The goal is a lattice parameter a of 3.8672 Å for LaGaO3 (cubic perovskite), within 0.0020 Å. We vary the pressure and calculate with PBEsol in VASP 6.6.1. Calculations are available only at 0, 2, 4 and 6 GPa.

We start at 6 GPa. This gives 3.8290 Å. The value so far is too low. Since pressure usually shortens the lattice parameters, the next run uses 4 GPa. It gives 3.8408 Å.

A straight line through the last two points meets the target near −0.5 GPa. We take 0 GPa, the nearest setting, which gives 3.8661 Å. The tolerance is met, and the search ends here.